Among 15 films that contain barium, the task is to find one with an electron affinity of 3.06 eV, within 0.10 eV. The electron affinity is calculated with HSE06 in VASP, one candidate at a time. All calculations used structures that had been relaxed beforehand with PBE. The table below lists the band gap of every candidate, taken from earlier calculations.

```
candidate         crystal structure                     film  band gap (eV)
BaTe(110)                 rock salt                   10.0 Å            2.3
Ba2TiO4(001)                 I4/mmm                   20.2 Å            3.2
Ba2S3(110)                   I4_1md                    6.5 Å            2.7
BaS(110)                  rock salt                    6.8 Å            2.0
BaCaMg4N4(110)                    –  11 Å, Ca at the surface            0.6
Ba2ScTaS6(11-20)                R-3                   14.1 Å            1.7
BaCd2As2(10-11)               P-3m1                   10.6 Å            1.3
BaCd2TeC(11-20)                P3m1                    8.8 Å            1.2
Ba2LaNbO6(010)                 C2/m                   12.3 Å            3.6
BaHCl(100)                   P4/nmm                    8.8 Å            4.7
Ba2Te3(110)                  I4_1md                    7.0 Å            1.4
BaZrS3(100)                    Pnma                   10.8 Å            1.8
BaF2(111)                  fluorite                   14.5 Å            7.8
BaSrMg4N4(110)                    –  11 Å, Sr at the surface            0.5
Ba3Zn2As4(010)                 C2/m                    9.0 Å            0.5
```

Among films that contain barium, a larger band gap has mostly gone together with a smaller electron affinity in earlier results, and the search uses this to choose the next candidate.

The search begins with BaF2(111). Its electron affinity is 0.98 eV.

That is too low. A candidate with a smaller band gap is needed, so BaHCl(100) (4.7 eV) comes next and gives 1.03 eV.

The result is below the target. We therefore move to a crystal with a smaller band gap, namely BaCd2As2(10-11) (1.3 eV), which gives 2.82 eV.

A linear estimate puts the target at a band gap of about 0.8 eV. Of the remaining crystals, BaCaMg4N4(110) comes closest with 0.6 eV, and its calculation gives 3.25 eV.

A straight line through the last two results puts the target at a band gap of about 0.9 eV. Of the candidates left, BaCd2TeC(11-20) comes nearest, at 1.2 eV, and it gives 2.99 eV.

The result lies within the tolerance, which makes this the crystal the search set out to find.